For Cs2SnI4BrCl (I4mm), we look for the biaxial strain in the (001) plane at which the minimum direct gap equals 0.738 eV to within 0.020 eV. Each run uses MS2 in GPAW. The crystal structures had been relaxed with r2SCAN before these calculations. We can run the calculation at -1.5, 0, +1.5 and +3 %, but not at any other setting.

The first run, at +1.5 %, gives 1.015 eV.

The first value is too high, and one point gives no direction. The run at 0 % returns 0.882 eV.

A linear estimate from the last two runs puts the target near −1.6 %. We run at −1.5 %, the closest available setting, and obtain 0.746 eV.

This is within the tolerance, so the search stops here.